### Status of the search among crystals that contain fluorine for a wanted electronic permittivity

Among 10 crystals that contain fluorine, I am looking for one with an electronic permittivity of 3.1, within 0.1. I calculate the electronic permittivity one candidate at a time with r2SCAN in the unnamed plane-wave code. For the structures I used geometries previously relaxed with PBE. Earlier calculations already provide the minimum direct gap of each candidate. I list these values here.

```
candidate  structure  minimum direct gap (eV)
KScF4          I-4m2                      6.8
KInF4          I-4m2                      4.7
LiAgF2          R-3m                      3.5
LiAgF2         I-42d                      1.8
LiAgF2        Pmn2_1                      2.1
KAlF4          I-4m2                      7.2
KGaF4          I-4m2                      6.0
Pb2BrClF2       P4mm                      3.5
SnF2        P4_12_12                      4.3
LiInTl2F6      Fm-3m                      4.5
```

I used a trend from earlier results for crystals that contain fluorine. Those with a larger minimum direct gap mostly have a lower electronic permittivity.

First I calculated LiInTl2F6, and the electronic permittivity is 2.9. The value is below the target. I therefore chose SnF2, with its smaller minimum direct gap of 4.3 eV, and got 3.1. This is the crystal I was looking for, so the search ends after two runs.